Tuning the band gap of AuCl (single layer) by biaxial strain in its plane

The question is which biaxial strain in its plane gives AuCl (single layer) a band gap of 2.156 eV, within 0.005 eV. Runs at several settings with PBE in CP2K answer it. For reference, the available settings are -1, -0.5, 0, +0.5 and +1 %, and no others.

Starting at 0 %, the calculation gives 2.212 eV. This is too high. One run does not show which way to go, so a second run is made at -0.5 %. It gives 2.191 eV.

From the last two runs, a linear estimate gives roughly -1.33 %. The next run is at -1 %, the nearest available setting, with a result of 2.156 eV. That is close enough to the target of 2.156 eV, and the search stops here.

For reference, the runs above are collected below in the order they were made.

\begin{tabular}{lr}
\hline
strain (\%) & band gap (eV) \\
\hline
0 & 2.212 \\
-0.5 & 2.191 \\
-1 & 2.156 \\
\hline
\end{tabular}